The basal-plane lattice thermal conductivity at 300 K of B (R-3m) as a function of biaxial strain in the (0001) plane

At which biaxial strain in the (0001) plane does the basal-plane lattice thermal conductivity at 300 K of B (R-3m) come to 90 W/(m K), to within 1 W/(m K)? This question is addressed through PBEsol calculations carried out in GPAW 26.7.0. Calculations can be carried out only at the following settings: -3, -2, -1 and 0 %.

The initial run was made at −3 % and produced 112 W/(m K). The first run used the setting at one end of the range, and its value came out too high. That leaves only the settings on one side, so −2 % is tried next. It gives 104 W/(m K). A linear estimate from the last two results places the target at about −0.2 %. The run was made at 0 %, the closest setting available, and yielded 90 W/(m K). The search is therefore complete, having required three runs in total.